At what biaxial strain in the (001) plane does the density of Na2Re2AsP (P4mm) equal 7.518 g/cm³ to within 0.020 g/cm³? This is determined by PET-OMat-S calculations in UPET 0.3.1. Calculations are available only at the following settings: -1.5, 0, +1.5 and +3 %.

The first run, at 0 %, gives 7.625 g/cm³. It is known that stretching a crystal usually lowers its density. With the present value too high, the next run uses +1.5 % and gives 7.528 g/cm³. With this result the target of 7.518 g/cm³ is reached within the tolerance, and the search stops.